The task is to find the number of layers at which SnO (P4/nmm) has a minimum direct gap of 2.178 eV, to within 0.070 eV. Calculations with LDA, run in FLEUR MaX-R8.1, are used for this. The structures used here come from an earlier relaxation with rev-vdW-DF2. Only the settings 1, 2, 3 and 5 layers can be computed.

We begin at 5 layers, which yields 1.694 eV. An extreme setting was used first, and the value it produced is below the target. Because no setting lies further out, the search proceeds inward to 2 layers, which gives 2.165 eV. Since this value is within the tolerance, no further run is needed. In total, the search took two runs.